Search for a specific maximum zone-centre phonon frequency without LO shift among crystals that contain iridium

Among 14 crystals that contain iridium, I looked for one with a maximum zone-centre phonon frequency without LO shift of 324.80 cm⁻¹ (within 5.00 cm⁻¹), calculating candidates one by one with PBEsol in the unnamed code.

From earlier calculations, the mean nearest-neighbour distance is already available for all candidates:

```
candidate   structure  mean nearest-neighbour distance (Å)
Pt2RhIr          P3m1                               2.6813
Ta2IrW         P4/mmm                               2.7596
ZnGaCuIr        I-4m2                               2.6328
Ta2Al3Ir     P6_3/mmc                               2.6210
IrRuSi4        P4/mmm                               2.4389
IrMo7            Pm-3                               2.5554
LaIr3Ge2       P6/mmm                               2.6266
PtRhIr2        I4/mmm                               2.7119
GaIr3Ge2       P6/mmm                               2.5487
Lu4Zn2CuIr       R-3m                               2.8978
In2CuIr        P4/mmm                               2.7844
PtIrMo6          Pm-3                               2.5398
Ti7Ir            Pm-3                               2.5548
VIrRuGe          P4mm                               2.5889
```

Earlier results for crystals that contain iridium show that those with a larger mean nearest-neighbour distance mostly have a lower maximum zone-centre phonon frequency without LO shift, and this is used to guide the choice of candidates.

Starting with LaIr3Ge2, the result is 272.27 cm⁻¹. Since the result is below the target, I chose a crystal with a smaller mean nearest-neighbour distance, namely Ti7Ir (2.5548 Å), which gave 298.33 cm⁻¹. A linear estimate from the last two points places the target near a mean nearest-neighbour distance of 2.4819 Å. The closest remaining candidate is IrRuSi4, at 2.4389 Å, which yielded 325.28 cm⁻¹. This is the crystal in question, and the search ends after three runs.